Using PBE in VASP 6.6.1, we calculate the density of states near the Fermi level of 9 crystals that contain gallium one at a time until one comes to 0.62 states/eV per atom, within 0.02 states/eV per atom.

Before starting, we gather the mean nearest-neighbour distances of the candidates from earlier calculations, as shown in the table below.

```
candidate	mean nearest-neighbour distance (Å)
Sc2GaBi3 (P-6m2)	3.00
GaNiCuPd (F-43m)	2.57
Mg4GaNi5 (P4/m)	2.56
GaH2F (P4/mmm)	1.79
VGaGeC (R3m)	2.11
TiGa2Ag (I-4m2)	2.76
AlGaIn2As2N2 (P2)	2.18
GaFe6Pt (P4/mmm)	2.58
LiGa2Pt (Heusler)	2.68
```

To choose the next candidate, we rely on a trend seen in earlier results for crystals that contain gallium: a larger mean nearest-neighbour distance mostly comes with a higher density of states near the Fermi level.

1. We start with TiGa2Ag, which gives 0.74 states/eV per atom.
2. That is too high, so next comes a crystal with a smaller mean nearest-neighbour distance: GaFe6Pt, whose mean nearest-neighbour distance is 2.58 Å. It gives 0.86 states/eV per atom.
3. For GaFe6Pt the result moved the wrong way, against the rule of thumb, which shows that the mean nearest-neighbour distance does not settle everything. The search continues. To bring the result down, we choose AlGaIn2As2N2, whose mean nearest-neighbour distance is smaller at 2.18 Å. The calculation gives 0.15 states/eV per atom.
4. Drawing a straight line through the last two points, we expect the target at a mean nearest-neighbour distance of roughly 2.44 Å. Mg4GaNi5, with 2.56 Å, is nearest among those left. Its result is 0.60 states/eV per atom.

The value agrees with the target within the tolerance, and the search is complete after four runs.